## Volume per atom of La2Se2S (P-6m2) as a function of biaxial strain in the (10-10) plane, and where it meets the target

The question here is at which biaxial strain in the (10-10) plane the volume per atom of La2Se2S (P-6m2) reaches 35.0 Å³, within 0.1 Å³. I answered it with PBE calculations in Quantum ESPRESSO 7.5. I should say that runs are possible at -1.5, -1, -0.5 and 0 % and at nothing in between.

At 0 %, the first calculation gave 35.2 Å³.

Up to now the value is too high. It is known that stretching a crystal usually gives it more volume. Following that, the search moves on to -0.5 %, where the result is 35.0 Å³.

That meets the target within the tolerance, so there was no need to go further. In all, the search used two runs.